At which pressure does the lattice parameter c of B8AsPN6 (Pmm2) reach 4.7600 Å, within 0.0009 Å? This is determined by calculations with PBE+D3(BJ) in VASP 6.6.1. No settings other than 0, 1.5, 3 and 4.5 GPa were considered in the calculations.

The search is started at 0 GPa, where 4.7789 Å is obtained.

The next run used 1.5 GPa, which gave 4.7722 Å. This setting was chosen on the side indicated by physics, since pressure usually shortens the lattice parameters and the preceding value was too high.

A straight line through the last two runs reaches the target at about 4.2 GPa. The nearest available setting is 4.5 GPa, which gives 4.7605 Å.

The target 4.7600 Å is thereby reached within the tolerance, and no further runs were made.